A screen of crystals that contain magnesium by Debye temperature

Which of 14 crystals that contain magnesium has a Debye temperature of 430.1 K, within 10.0 K? This is answered by calculating the Debye temperature of one candidate at a time, with PET-MAD-S 1.6 in UPET 0.3.1.

Earlier calculations give the volume per atom for every candidate, as shown in the following table.

| candidate | structure | volume per atom (Å³) |
|---|---|---|
| Mg2Zn2HF7 | Cm | 10.95 |
| MgCu2GeTe4 | I-4 | 28.46 |
| Mg5Te4S | R3m | 31.29 |
| MgZn2Hg3S6 | P3m1 | 23.26 |
| Mg5Zn3Se4S4 | Cm | 23.15 |
| Mg3Cd5SeS7 | R3m | 24.78 |
| Mg2InAgSe4 | I-42m | 27.09 |
| SrCaMg4 | P6_3mc | 30.35 |
| MgBe4Se4S | Imm2 | 18.22 |
| MgS | wurtzite | 22.71 |
| RbMg2TlF6 | P4/mmm | 13.43 |
| MgHfB4 | Immm | 9.74 |
| Mg2AlAgS4 | Aem2 | 22.04 |
| MgCdHg2S4 | Pmm2 | 25.05 |

Within crystals that contain magnesium, previous results show an opposite trend between the two properties: as the volume per atom increases, the Debye temperature mostly decreases. The next candidate is chosen with this in mind.

The first candidate is MgCu2GeTe4, and its Debye temperature comes out as 205.5 K. To bring the result up, the search picks a crystal with a smaller volume per atom: MgBe4Se4S (18.22 Å³). It gives 429.7 K. This crystal fits the search, and no further candidates are needed.